**Comparing bismuth-doped crystals against a target change in volume per atom**

Which of 13 bismuth-doped crystals has a change in volume per atom of 1.236 %, within 0.200 %? The change in volume per atom is calculated for one candidate at a time, with PET-OMat-S in UPET 0.3.1. Below, the distance to the site's neighbours of each candidate is given as found in earlier calculations.

```
candidate,crystal structure,defect,mean distance to neighbours (Å)
PbO2,Pbcn,"Bi-doped, cell of 24 atoms",2.19
Cd2SiGeO6,R3,"Bi-doped, cell of 40 atoms",2.23
Si5Ge7,Cm,"Bi-doped, cell of 36 atoms",2.69
SrCuO2,P4/mmm,"Bi-doped, cell of 32 atoms",2.21
In,bcc,"Bi-doped, cell of 32 atoms",3.38
La3Si2,P4/mbm,"Bi-doped, cell of 30 atoms",2.90
Al3Ga4As7,R3m,"Bi-doped, cell of 42 atoms",2.69
Ti2TaSi3C6,P3m1,"Bi-doped, cell of 36 atoms",2.34
PbTe,rock salt,"Bi-doped, cell of 32 atoms",3.22
Mg6GaSb,Pmm2,"Bi-doped, cell of 32 atoms",3.23
ScInTe2,R3m,"Bi-doped, cell of 28 atoms",3.06
SiGe5,C222_1,"Bi-doped, cell of 24 atoms",2.74
HfSi5N8,Pm,"Bi-doped, cell of 42 atoms",2.16
```

Among bismuth-doped crystals, a larger distance to the site's neighbours mostly goes with a smaller change in volume per atom, according to earlier results. The search uses this to choose the next candidate.

First in line is Bi-doped HfSi5N8, with a calculated value of 3.575 %.

Too high. A larger distance to the site's neighbours should help, so Bi-doped SiGe5 (2.74 Å) comes next and yields 4.424 %.

The result for Bi-doped SiGe5 moved away from the target, against the rule of thumb, so the distance to the site's neighbours does not account for everything. The search goes on. Since the value is too high, we turn to Bi-doped In, with a larger distance to the site's neighbours of 3.38 Å. The result is 1.121 %.

This crystal meets the target within the tolerance, which ends the search after three runs.